Aim: find the biaxial strain in the (001) plane at which SrZrSi2 (Amm2) has a Fermi velocity of 3.849 ×10⁵ m/s, within 0.009 ×10⁵ m/s. The runs use PBE in VASP 6.6.1. The geometries used here come from an earlier relaxation with PBEsol. We can run at -0.5, 0, +0.5 and +1 % and at no other settings.

The first run, at 0 %, gives 3.985 ×10⁵ m/s.

Too high so far. A second run at +1 % is needed to see which way to move. Result: 3.855 ×10⁵ m/s.

That is within the tolerance of the target, so the search stops here after two runs.